For NaPO3 (R-3c), the biaxial strain in the (0001) plane that gives a volume per atom of 13.500 Å³, within 0.050 Å³, is sought here with r2SCAN in VASP 6.6.1. The accessible settings are limited to -3, -1.5, 0, +1.5 and +3 %, and no intermediate values can be run.

The search starts at 0 %, which gives 13.276 Å³.

Physically, stretching a crystal usually gives it more volume. The value so far being too low, the next run uses +1.5 % and produces 13.520 Å³. That result lies within the tolerance, so the search stops here after two runs.